Finding the biaxial strain in the (0001) plane that gives Rb2HfCdSe4 (P-6m2) a desired volume per atom

This section seeks the biaxial strain in the (0001) plane at which Rb2HfCdSe4 (P-6m2) attains a volume per atom of 34.2 Å³, to within 0.1 Å³, using rev-vdW-DF2 as implemented in CP2K 2026.2. Calculations are available only at -0.75, 0, +0.75 and +1.5 %, so the answer can be given only in terms of these settings.

A first calculation at 0 % gives a value of 34.5 Å³. The value obtained so far is too high, and since stretching a crystal usually gives it more volume, the next run was placed at -0.75 %, which gave 34.3 Å³. With this value inside the tolerance, the search is complete, having taken two runs in total.